This example shows how to search for the strain along [010] under uniaxial stress that brings the transverse strain of In2SiGeO7 (Cm) to −0.4 %, within 0.1 %. Each run is a SevenNet-l3i5 calculation in SevenNet 0.13.0. You cannot pick any setting you like, though. A run can be carried out at -2, -1, +1 and +2 % only.

Starting at −1 %, we obtain 0.3 %. At the moment the value is too high. It helps to recall that a crystal that is stretched in one direction usually shrinks across it. Following this, we choose +1 %, and the result is −0.3 %. This lies within the tolerance, so the search is finished after two runs.